Which of the crystals that contain gallium has the wanted band gap

The task is to find, among 11 crystals that contain gallium, one with a band gap of 1.642 eV, within 0.070 eV. Candidates are calculated one by one with r2SCAN in the unnamed plane-wave code. The geometries used here were relaxed with PBEsol first. For guidance, here is the known mean atomic mass of each candidate:

<table>
<tr><th>candidate</th><th>mean atomic mass (u)</th></tr>
<tr><td>NbMnGaCo (F-43m)</td><td>69</td></tr>
<tr><td>MnGaNi2 (I4/mmm)</td><td>61</td></tr>
<tr><td>GaIn4P5 (R3m)</td><td>68</td></tr>
<tr><td>GaAlN2 (Pmc2_1)</td><td>31</td></tr>
<tr><td>AlGa2BAs2N2 (Pc)</td><td>44</td></tr>
<tr><td>AlGa2In3Sb6 (P3m1)</td><td>103</td></tr>
<tr><td>Nd2GaAu2Bi (P-6m2)</td><td>160</td></tr>
<tr><td>Sc3GaN4 (C2/m)</td><td>33</td></tr>
<tr><td>AlGa3In2N6 (P31m)</td><td>46</td></tr>
<tr><td>GaInSbAs (P3m1)</td><td>95</td></tr>
<tr><td>Ga2In2As3N (Pm)</td><td>76</td></tr>
</table>

For crystals that contain gallium, mean atomic mass and band gap mostly move in opposite directions in earlier results. A higher mean atomic mass thus points to a smaller band gap. This rule is limited to crystals that contain gallium.

1. For the first candidate, Ga2In2As3N, the band gap is 0.000 eV.
2. Since the result is too low, the next choice is GaAlN2, with a lower mean atomic mass of 31 u. The calculation gives 3.544 eV.
3. A straight line through the two latest results hits the target at a mean atomic mass of roughly 55 u. The best match left is MnGaNi2 with 61 u. Its value is 0.000 eV.
4. A straight line through the last two results puts the target at a mean atomic mass of about 47 u. Of the remaining candidates, AlGa3In2N6 comes nearest, at 46 u. It gives 1.655 eV.

This is within the tolerance. The search is complete.